Adjustment of share of N replaced by O to reach a chosen distance to the site's neighbours for ScGaN2 (P-4m2)

For ScGaN2 (P-4m2), the share of N replaced by O is sought at which the distance to the site's neighbours comes to 2.051 Å, with a tolerance of 0.010 Å. Each run uses PBEsol as implemented in VASP 6.6.1. The available runs are restricted to the settings 0, 6.25, 12.5 and 25 %.

A first calculation at 0 % gives 2.027 Å.

Because the initial run was made at the extreme setting and its value was too low, the search could continue in one direction only. At 6.25 % the value is 2.092 Å. Neither 0 % nor 6.25 %, which are neighbours among the available settings, gives a result within the tolerance, although the target of 2.051 Å lies between them. The nearest is 0 % with 2.027 Å. Interpolating linearly, the target would be reached at about 2.3 %.